# Strain along [001] under uniaxial stress required for a target density in MgNi3C (Pm-3m)

The strain along [001] under uniaxial stress at which the density of MgNi3C (Pm-3m) reaches 6.411 g/cm³, within 0.005 g/cm³, is sought by calculations with MACE-MPA-0 in MACE 0.3.16. Runs are possible only at the following settings: -1.6, -0.8, 0, +0.8 and +1.6 %.

The search is started at +0.8 %, where 6.346 g/cm³ is obtained. Because stretching a crystal usually lowers its density, and the value so far is too low, the search was moved to 0 %. A value of 6.372 g/cm³ was found.

Since the target was approached but not reached, the next run is made further on, at -0.8 %, giving 6.399 g/cm³. As the last step fell short, the search continues in the same direction at -1.6 %, where 6.425 g/cm³ is found. The search ends without a setting being found. The results for -1.6 % and -0.8 %, which are neighbours among the available settings, enclose 6.411 g/cm³, yet both lie outside the tolerance. -0.8 % comes closest, at 6.399 g/cm³. By linear interpolation, 6.411 g/cm³ would be reached at about -1.17 %.

The runs described above are collected in the following table in chronological order.

```
strain (%)  density (g/cm³)
0.8                   6.346
0                     6.372
-0.8                  6.399
-1.6                  6.425
```